Among 10 crystals that contain bismuth, we search for one with a density of 6.15 g/cm³, within 0.20 g/cm³. Candidates are calculated one at a time with r2SCAN in VASP.

The mean atomic mass of each candidate is already known:

| candidate | structure | mean atomic mass (u) |
|---|---|---|
| GaBi | CsCl type | 139 |
| LiBi | R-3m | 108 |
| Li2GaBiO4 | P-3m1 | 45 |
| V6Bi3Sb | R3m | 105 |
| PdBi | P2_1/c | 158 |
| B6Bi | R-3m | 39 |
| Ca2TaBiO6 | Fm-3m | 57 |
| Sr6BiPN2 | Fm-3m | 79 |
| CaTlBi | half-Heusler | 151 |
| SrNi2BiP | I4mm | 89 |

For crystals that contain bismuth, earlier results show mean atomic masses and densities rising together in most cases, and the choice of candidates follows this.

The density of Li2GaBiO4, the first candidate, comes out as 5.41 g/cm³. The result is too low. Next is Ca2TaBiO6, whose mean atomic mass is higher (57 u), giving 6.22 g/cm³. This crystal satisfies the target within tolerance and is the one sought.